Which pressure brings the band gap of AlIn5P6 (P-4m2) to its target value

We have been determining, by calculation with SCAN in VASP, which pressure gives AlIn5P6 (P-4m2) a band gap of 1.67 eV to within 0.02 eV. The set of settings we were able to run comprises 0, 1.5, 3 and 6 GPa and nothing else.

At 0 GPa, the first calculation returned 1.33 eV. After the first run, made at an extreme of the range, came out too low, the direction of the search was fixed, and the following run at 1.5 GPa produced 1.44 eV.

A linear estimate from the latest two points places the target at roughly 4.6 GPa, and the run at the nearest setting, 6 GPa, returned 1.67 eV. The result matches the target of 1.67 eV within the tolerance, and with three runs made the search was finished.

All of the runs described above appear in the next table, listed in the sequence in which they were made.

| pressure (GPa) | band gap (eV) |
|---|---|
| 0 | 1.33 |
| 1.5 | 1.44 |
| 6 | 1.67 |